### Adjusting pressure to reach a chosen band gap in Al2SeS (R3m)

The task was to determine at which pressure Al2SeS (R3m) has a band gap of 0.88 eV to within 0.02 eV. I answered it with LDA runs in CP2K 2026.2. The available settings are limited to 0, 1.5, 3 and 4.5 GPa, and I have no runs at any other value.

Starting point: 0 GPa, result 1.06 eV.

I started at the end of the available range and got a value that was too high. That leaves only the settings on one side, and I continued with 1.5 GPa, which gave 0.88 eV.

The result lies within the tolerance of the target, so no further runs are needed.